At which biaxial strain in the (0001) plane does the mean nearest-neighbour distance of CdTe (wurtzite) reach 2.810 Å, within 0.001 Å? Calculations with PBEsol in GPAW 26.7.0 answer this. We can run at -0.8, 0, +0.8 and +1.6 %. No other settings are possible.

First run: at 0 %, the value is 2.801 Å. The value so far is too low. We know that stretching a crystal usually moves its atoms apart. This points to +0.8 % as the next setting. It gives 2.810 Å. This is within the tolerance of the target, 2.810 Å. The search ends here, after two runs.